The task is to determine at which biaxial strain in the (110) plane the volume per atom of Ti2N (rutile) comes to 11.723 Å³ within 0.030 Å³. Each run is an r2SCAN calculation in the unnamed plane-wave code. The setting cannot be varied freely here, because results can be obtained at -3, -2, -1 and 0 % and at no other values.

Starting at 0 %, we find 12.270 Å³. So far the value is too high. Since stretching a crystal usually gives it more volume, the next setting should lie on the side that corrects this, and we therefore try -1 %, which gives 12.086 Å³. If the last two results are joined by a straight line, the target falls at about -3.0 %. We calculate at -3 %, the available setting nearest to it, and get 11.728 Å³. The result is within the tolerance of the target, so we stop here, having made three runs.